**Search for the pressure that gives MgZn2O3 (P6_3mc) a target density**

At which pressure does MgZn2O3 (P6_3mc) have a density of 4.83 g/cm³? A deviation of up to 0.02 g/cm³ is accepted. The search uses r2SCAN calculations run in VASP. The set of accessible settings is limited to 0, 3, 6 and 12 GPa.

Run 1: 6 GPa. Result: 4.93 g/cm³.

The current value is too high. It is known that pressure raises the density. The next setting is chosen on that basis. The run uses 0 GPa. It gives 4.74 g/cm³.

A linear estimate from the last two runs gives about 2.8 GPa. The closest setting available is 3 GPa. The run there gives 4.84 g/cm³.

The condition is fulfilled. No further runs are needed.

Every run described above appears in the next table. The order matches the order of the calculations.

```
pressure (GPa),density (g/cm³)
6,4.93
0,4.74
3,4.84
```